The maximum zone-centre phonon frequency without LO shift of 11 crystals that contain selenium is calculated one candidate at a time, with PBEsol in VASP 6.6.1, until one reaches 154.80 cm⁻¹ within 30.00 cm⁻¹. For each candidate, the mean nearest-neighbour distance from earlier calculations is:

| candidate | mean nearest-neighbour distance (Å) |
|---|---|
| Zn4Te3Se (P-43m) | 2.54 |
| Mg3Te2Se (I-4m2) | 2.69 |
| CaSeO4 (F-43m) | 1.89 |
| RbAuSe (Cmcm) | 2.76 |
| ZrSe2 (P4_2/nmc) | 2.67 |
| ZnAu2SnSe3S (Cm) | 2.42 |
| Pb5TeSe4 (R-3m) | 3.07 |
| Ag2Se (Cmcm) | 2.53 |
| BeSeO4 (I-4) | 1.63 |
| Hg4Se3S (Pm) | 2.60 |
| LiInSe2 (R-3m) | 2.76 |

Among crystals that contain selenium, those with a larger mean nearest-neighbour distance have mostly had a lower maximum zone-centre phonon frequency without LO shift in earlier results, and the search uses this.

1. The first candidate is Zn4Te3Se, with a maximum zone-centre phonon frequency without LO shift of 190.19 cm⁻¹.
2. The value lies above the target, so Hg4Se3S is chosen for its larger mean nearest-neighbour distance, 2.60 Å. It yields 245.60 cm⁻¹.
3. Against the rule of thumb, Hg4Se3S moved the result away from the target. The mean nearest-neighbour distance does not decide alone. As the result exceeds the target, the next candidate should have a larger mean nearest-neighbour distance. RbAuSe, with 2.76 Å, gives 235.57 cm⁻¹.
4. This is too high, so the next candidate has a larger mean nearest-neighbour distance: Pb5TeSe4, with 3.07 Å. It gives 145.37 cm⁻¹.

Pb5TeSe4 gives 145.37 cm⁻¹, which meets the target. The search took four runs.